**The pressure that gives In2Cu3Bi (Amm2) a chosen lattice parameter a**

Here, PBEsol calculations in VASP 6.6.1 locate the pressure that gives In2Cu3Bi (Amm2) a lattice parameter a of 4.06 Å to within 0.01 Å. Runs are possible at 0, 2.5, 5 and 10 GPa only.

At 0 GPa, the first calculation gives 4.20 Å. So far the result is too high, and pressure usually shortens the lattice parameters. The next run therefore uses 2.5 GPa and yields 4.15 Å. The last two runs, joined by a straight line, point to about 7.0 GPa. The search takes 5 GPa, the nearest available, and obtains 4.12 Å. A linear estimate from the last two runs puts the target near 10.0 GPa. The run at 10 GPa, the closest setting available, gives 4.06 Å. With this result inside the tolerance, the search concludes after four runs.